The aim is to find the strain along [010] under uniaxial stress at which the mean nearest-neighbour distance of AlGa6InSb6As2 (Imm2) reaches 2.621 Å, within 0.001 Å. This is determined by a series of PBE calculations in the unnamed code. Within this study, a crystal can be evaluated at -2.4, -1.6, -0.8 and 0 % only.

The initial setting is 0 %. This gives 2.625 Å. The result up to this point is too high. Given that stretching a crystal usually moves its atoms apart, the setting -1.6 % is examined next. It gives 2.617 Å.

Drawing a straight line through the two most recent points, one expects the target at roughly -0.80 %. The run at -0.8 %, the nearest available setting, gives 2.621 Å. This value satisfies the tolerance, and the search therefore ends.